### Screening crystals that contain beryllium for a chosen minimum direct gap

The problem is to find which of 13 crystals that contain beryllium has a minimum direct gap of 3.778 eV, within 0.300 eV. The minimum direct gap is calculated with r2SCAN in GPAW 26.7.0, for one candidate at a time. The mean nearest-neighbour distance of each candidate is known from earlier calculations and is listed in the following table.

| candidate | structure | mean nearest-neighbour distance (Å) |
|---|---|---|
| Be4TeSe3 | P-43m | 2.2803 |
| Lu2BeP2S | P-6m2 | 2.3601 |
| BeGeAs2 | I-42d | 2.3040 |
| Be4Se3S | P-43m | 2.1778 |
| ZnBeTeS | R3m | 2.3413 |
| BeAl2P2S | P-6m2 | 2.2443 |
| BeSe | wurtzite | 2.2369 |
| BeO | wurtzite | 1.6539 |
| BePb2SeS2 | P3m1 | 2.4876 |
| Be2Hg2SeS3 | P3m1 | 2.2824 |
| BeS | zinc blende | 2.1127 |
| BeF2 | rutile | 1.7108 |
| BeCdTeSe | Pmm2 | 2.4455 |

For crystals that contain beryllium, earlier results indicate that the minimum direct gap is mostly smaller where the mean nearest-neighbour distance is larger. The choice of candidate is guided accordingly.

The search starts at BeAl2P2S, whose calculated minimum direct gap is 1.347 eV.

This is too low, so a crystal with a smaller mean nearest-neighbour distance is taken next: BeS, with a mean nearest-neighbour distance of 2.1127 Å. It gives 6.204 eV.

A straight line through the last two results puts the target at a mean nearest-neighbour distance of about 2.1784 Å. Of the remaining candidates, Be4Se3S comes nearest (2.1778 Å), and it gives 3.065 eV.

With these results in hand, the search ends without a match. Taken together with the rule that guided the search, the evidence places the wanted crystal's mean nearest-neighbour distance between 2.1127 Å and 2.1778 Å, yet none of the untried candidates falls in that interval. The closest value found was that of Be4Se3S, at 3.065 eV.